The aim here is to find the strain along [1-100] under uniaxial stress at which ScOs2 (P6_3/mmc) has a mean nearest-neighbour distance of 2.709 Å, to within 0.001 Å, using PET-OMat-S in UPET. Runs can be carried out at 0, +0.5, +1 and +1.5 % but not in between or beyond these settings.

Our first run is at 0 % and gives 2.715 Å.

With the first run already at an end of the range and its value too high, there was just one direction left to go. Moving that way to +1 % gave 2.709 Å. With the result inside the tolerance around the target of 2.709 Å, the search is complete.